The biaxial strain in the (0001) plane required for Ti6AlSiC4 (P-6m2) to have a density of 4.224 g/cm³, within a tolerance of 0.009 g/cm³, is found through a series of PBE calculations in VASP. Calculations are available only at the settings 0, +1, +2 and +3 %.

At 0 %, the initial run gives 4.347 g/cm³.

Physical reasoning fixes the next step. The present value is too high, and stretching a crystal usually lowers its density, so the search continues with +1 %, giving 4.284 g/cm³.

A straight line through the last two runs reaches the target at about +2.0 %. The nearest available setting is +2 %, which gives 4.221 g/cm³.

The target of 4.224 g/cm³ is thereby met within the tolerance, and the search ends after three runs.